## Which pressure yields the wanted lattice parameter c in MnFe2Ni9 (Cmmm)

Which pressure gives MnFe2Ni9 (Cmmm) a lattice parameter c of 3.451 Å? A deviation of up to 0.002 Å is accepted. The lattice parameter c is calculated with PBEsol in VASP. The available settings are 0, 3, 6 and 9 GPa. No others can be computed.

Start at 0 GPa. This gives 3.495 Å. So far the result is too high. We know that pressure usually shortens the lattice parameters. That points to 3 GPa, which gives 3.480 Å. A straight line through the last two results points to 8.8 GPa. The nearest setting we can use is 9 GPa. It gives 3.451 Å. Close enough to the target of 3.451 Å. The search ends after three runs.

Below is every run so far, listed in order of execution.

```
pressure (GPa)  c (Å)
0               3.495
3               3.480
9               3.451
```